The question addressed here was at which thickness of a film with (010) faces the band gap of LiInSe2 (Pna2_1) would equal 2.20 eV to within 0.02 eV. It was answered with PBE calculations in the unnamed plane-wave code. The grid of settings comprised 4.3, 8.6, 12.8 and 17.1 Å only.

The initial setting was 8.6 Å, giving 1.85 eV. As the first result lay below the target and its dependence on the setting was not yet known, the next run was made at 4.3 Å. This gave 2.21 eV. This lay close enough to the target of 2.20 eV, and the search stopped after two runs.